Which of 11 crystals of space group C222 has a maximum zone-centre phonon frequency without LO shift of 425 cm⁻¹, within 20 cm⁻¹? We calculated the maximum zone-centre phonon frequency without LO shift one candidate at a time with MACE-MPA-0 in MACE. The volume per atom of every candidate is available from earlier calculations and is collected here.

\begin{tabular}{lr}
\hline
candidate & volume per atom (Å³) \\
\hline
Ge2BiSb3Te8 & 32.65 \\
Ge2BiSb3Se8 & 27.06 \\
HfTiNb2O8 & 13.11 \\
ZrHf2O6 & 25.48 \\
CoNiSn8 & 22.95 \\
Hf2WMoSi8 & 14.83 \\
Ge2BiSb3S8 & 23.96 \\
NbCr2Si6 & 12.95 \\
Zr2HfVO8 & 13.94 \\
Ti2WGe6 & 15.78 \\
ZrHf2TiS8 & 22.75 \\
\hline
\end{tabular}

Earlier results for crystals of space group C222 show that those with a larger volume per atom mostly have a lower maximum zone-centre phonon frequency without LO shift, which guides the choice among these candidates.

For Ti2WGe6, the first candidate, the maximum zone-centre phonon frequency without LO shift is 289 cm⁻¹.

The result is under the target, so the next choice was NbCr2Si6, with its smaller volume per atom of 12.95 Å³. It gives 419 cm⁻¹.

The result falls within the tolerance, so this is the crystal the search was looking for.